This search targets an isotopically pure lattice thermal conductivity at 300 K of 12.49 W/(m K), within 0.20 W/(m K), for ScAuSn (half-Heusler). The variable is the pressure, and PBEsol calculations in Quantum ESPRESSO 7.5 supply each value. Runs are available at 0, 1.5, 3 and 6 GPa and at no other settings.

A first run at 0 GPa returns 11.30 W/(m K). With the first run at the edge of the range and its value too low, every remaining candidate lies on one side. The search turns to 1.5 GPa and obtains 12.56 W/(m K). This is within the tolerance of the target value, so the search ends.